### Biaxial strain in the (001) plane as a control on the density of BaSrZr2O6 (Fm-3m)

At which biaxial strain in the (001) plane would the density of BaSrZr2O6 (Fm-3m) come to 5.936 g/cm³, within 0.010 g/cm³? We answered this with PET-OMAD-S+D3(BJ) runs in UPET. The available runs covered -2.4, -1.6, -0.8 and 0 % and no other settings.

We started at -0.8 %, which gave 6.003 g/cm³. Because stretching a crystal usually lowers its density, and the value so far was too high, we moved to 0 %. It gave 5.929 g/cm³. This was within the tolerance, and the search ended after two runs.